## Tuning the biaxial strain in the (100) plane to reach a chosen mean nearest-neighbour distance in PtS (P4_2/mmc)

Take PtS (P4_2/mmc). We change its biaxial strain in the (100) plane until the mean nearest-neighbour distance is 2.3140 Å, within 0.0006 Å. The calculations are PBEsol, done in VASP. The catch is that runs exist for 0, +0.5, +1 and +1.5 % and for nothing in between.

The search begins at 0 %, which gives 2.3060 Å. The value came out too low. What we know is that stretching a crystal usually moves its atoms apart. So +0.5 % is the sensible next step. It gives 2.3100 Å. Draw a straight line through the last two runs. It hits the target at about +1.00 %. The nearest setting we can use is +1 %, and it gives 2.3139 Å. This meets the target 2.3140 Å within the tolerance. No more runs are needed.